### Finding the strain along [001] under uniaxial stress that gives Co3PtSi2Ge2 (Pm) a target uniaxial stress

Target: a uniaxial stress of 3.895 GPa for Co3PtSi2Ge2 (Pm), within 0.400 GPa. The setting varied is strain along [001] under uniaxial stress, and each run is carried out with PBEsol in VASP 6.6.1. Calculations can be carried out only at -2, -1, +1 and +2 %, so any answer is restricted to these settings.

We start at -2 %, which gives -3.473 GPa. Because more stretching needs more tensile stress and the current value is too low, the workflow selects -1 % as the next setting. It returns -1.789 GPa. A straight line through the last two runs reaches the target at about +2.4 %. The nearest available setting is +2 %, which gives 3.699 GPa. With this value inside the tolerance, the workflow finishes.